### Tuning the in-plane stress of NaLiS2 (P3m1) by biaxial strain in the (0001) plane

The question addressed is which biaxial strain in the (0001) plane brings the in-plane stress of NaLiS2 (P3m1) to -0.7 GPa, within 0.1 GPa. Answers are obtained from PBEsol calculations carried out in GPAW 26.7.0. Calculations are available only at the following settings: -1.5, -0.75, +0.75 and +1.5 %.

The search begins at +1.5 %, where the result is 1.2 GPa. The result up to this point is too high. Given that more stretching needs more tensile stress, the setting -0.75 % is examined next. It gives -0.7 GPa. The target of -0.7 GPa is thereby met within the tolerance, and the search stops here.